For H4CN2O (P-42_1m), the pressure was sought at which the effective hole mass equals 4.449 mₑ to within 0.030 mₑ, using the unnamed plane-wave code with r2SCAN+D3(BJ). The runs are restricted to the settings 0, 2, 4 and 6 GPa.

Starting at 0 GPa gave 4.781 mₑ.

The first run was made at the extreme end of the available settings, and its result was too high. Only settings on one side therefore remain, and 2 GPa was taken next. It gave 4.460 mₑ. This lies within the tolerance, and the search was completed.